Calculations with r2SCAN in VASP 6.6.1 are used to find the strain along [0001] under uniaxial stress at which Zn2TeSe (P3m1) has a minimum direct gap of 1.103 eV, to within 0.007 eV. No settings other than -3.6, -2.4, -1.2 and 0 % were considered in the runs.

The search is started at 0 %, which gives 1.017 eV.

The first run was made at the extreme setting and gave a value that is too low, so only settings on one side remain. The next run, at -2.4 %, gives 1.107 eV.

The target is thus met within the tolerance after two runs.

Interpolation between the runs places exactly 1.103 eV at about -2.29 %.